# How the strain along [0001] under uniaxial stress sets the basal-plane product of resistivity and mean free path of Cd (hcp)

At which strain along [0001] under uniaxial stress does the basal-plane product of resistivity and mean free path of Cd (hcp) reach 12.60 ×10⁻¹⁶ Ω m², within 0.04 ×10⁻¹⁶ Ω m²? We answer this with PBEsol calculations in SIESTA 5.4.2. We can run calculations at -0.8, 0, +0.8 and +1.6 %, and at no other settings.

A first calculation at +0.8 % yields 12.92 ×10⁻¹⁶ Ω m².

The value is above the target. One run alone cannot tell us the direction, so we try -0.8 % next and obtain 13.42 ×10⁻¹⁶ Ω m².

A straight line through the last two runs reaches the target at about +1.82 %. The nearest available setting is +1.6 %, which gives 12.58 ×10⁻¹⁶ Ω m².

This meets the tolerance, and the search ends here, having taken three runs in total.